At which biaxial strain in its plane does the electron affinity of SnSb2Te4 (single layer) come to 4.24 eV, within 0.03 eV? This is answered with calculations in Quantum ESPRESSO, using PBEsol. All structures had already been relaxed with PBE. This is a different method from the one used for the values. Runs can be carried out at -1.2, 0, +1.2 and +2.4 % and at no other settings.

The first run is at +2.4 %. It gives 4.74 eV. With the starting setting at the edge of what is available and its result above the target, the search can only proceed in one direction. It moves to 0 %, where the calculation returns 4.42 eV.

Drawing a straight line through the last two results gives about -1.3 % for the target. The nearest setting available is -1.2 %. It yields 4.24 eV. This is within the tolerance of the target. The search stops here.